The following runs, performed with PBEsol in VASP, seek the biaxial strain in the (11-20) plane that brings the mean nearest-neighbour distance of InTlS2 (P6_3/mmc) to 2.744 Å, with a tolerance of 0.001 Å. Calculations are available only at the following settings: -1, 0, +1 and +2 %.

At +1 %, the initial calculation yields 2.768 Å. So far the result is too high. It is known that stretching a crystal usually moves its atoms apart. The search therefore moves to 0 %, which yields 2.765 Å. The change went the right way but fell short of the target. The setting is therefore moved further, to −1 %, where the result is 2.744 Å. The deviation from the target is within the tolerance, and the search stops here.